# Finding a crystal with a given effective electron mass among crystals that contain aluminium

Which of 12 crystals that contain aluminium has an effective electron mass of 0.544 mₑ, within 0.020 mₑ? To answer this, the effective electron mass was calculated for one candidate at a time with PBEsol in VASP 6.6.1.

Earlier calculations provide the minimum direct gap of each candidate, as given in the table below.

| candidate | minimum direct gap (eV) |
|---|---|
| La3AlO6 (Cm) | 3.1 |
| GaAlSb2 (Pmc2_1) | 0.4 |
| Al2InAs3 (P3m1) | 0.8 |
| Al5B2P7 (Imm2) | 0.8 |
| AlCuCl4 (P-42c) | 2.8 |
| MgAl2Ga2CdO8 (Imm2) | 2.8 |
| Al3InP4 (Amm2) | 1.4 |
| La3AlO6 (R32) | 3.6 |
| AlGaCu2O4 (R-3m) | 2.1 |
| AlCuSeS (Pmm2) | 1.0 |
| AlGa2Sb2P (I-4m2) | 0.5 |
| AlGa2InP4 (Pm) | 1.5 |

Since, for crystals that contain aluminium, a larger minimum direct gap has mostly been found together with a larger effective electron mass, this trend served as a guide for the choice. First in line is AlGa2InP4, yielding 0.142 mₑ. Since the value falls short, a candidate with a larger minimum direct gap comes next. That is La3AlO6 (R32) (3.6 eV), which gives 0.556 mₑ. This matches 0.544 mₑ within the tolerance, and the search ends with this crystal.